# Finding a crystal of the right density among crystals of space group P-3m1

The question is which of 11 crystals of space group P-3m1 has a density of 8.7 g/cm³ to within 0.2 g/cm³. The density is obtained candidate by candidate from r2SCAN calculations in GPAW 26.7.0. For each candidate, the mean atomic mass is known in advance, as the following table shows.

| candidate | mean atomic mass (u) |
|---|---|
| MgSc2C2 | 28 |
| Cd3P2 | 80 |
| SrSn2Sb2 | 114 |
| MnCdTe2 | 106 |
| LaYAl2O6 | 38 |
| NbMoN2 | 54 |
| In6Au2Sn | 134 |
| B2PN | 17 |
| Zr2SN2 | 49 |
| AlBAs2 | 47 |
| Ta2NbCo9 | 82 |

Within crystals of space group P-3m1, those with a higher mean atomic mass have in earlier results mostly shown a higher density, so the mean atomic mass serves as a guide when choosing among the candidates.

Beginning with B2PN, we find a density of 3.6 g/cm³.

The value is too low. A higher mean atomic mass should help, so we take MnCdTe2, whose mean atomic mass is 106 u, and obtain 6.6 g/cm³.

As this falls short, the next choice is In6Au2Sn, whose mean atomic mass of 134 u is higher, and its result is 8.6 g/cm³.

The search is thus finished after three runs, since this crystal is the one we set out to find.